Which of these 9 crystals that contain barium has a density of states near the Fermi level of 0.235 states/eV per atom, to within 0.020 states/eV per atom? We work through them one at a time with PBE in SIESTA 5.4.2.

The following table collects the volume per atom of the candidates from earlier calculations.

| candidate | structure | volume per atom (Å³) |
|---|---|---|
| Ba2TiNbO6 | Fm-3m | 13.59 |
| Ba2TaSbO6 | P4/mmm | 15.73 |
| BaNb2PbO6 | P4/mmm | 13.85 |
| BaGaCu2 | R-3m | 23.27 |
| BaAu4Sb2 | R-3m | 24.94 |
| BaPtSn | P-6m2 | 30.37 |
| Ba3LaBi2 | Immm | 42.84 |
| Ba2N | R-3m | 33.84 |
| BaZrGa2Pb2 | Amm2 | 29.30 |

To pick candidates we lean on earlier results for crystals that contain barium: those with a larger volume per atom mostly have a higher density of states near the Fermi level. First up is Ba2N, with a result of 0.574 states/eV per atom. Above target, so we go to BaGaCu2, whose volume per atom is smaller at 23.27 Å³. Result: 0.501 states/eV per atom. The result is above the target. We move to a smaller volume per atom and pick BaNb2PbO6 (13.85 Å³), which gives 0.293 states/eV per atom. That is too high, so next we take a crystal with a smaller volume per atom: Ba2TiNbO6, whose volume per atom is 13.59 Å³. It gives 0.216 states/eV per atom. That meets the target of 0.235 states/eV per atom within the tolerance, and the search stops here.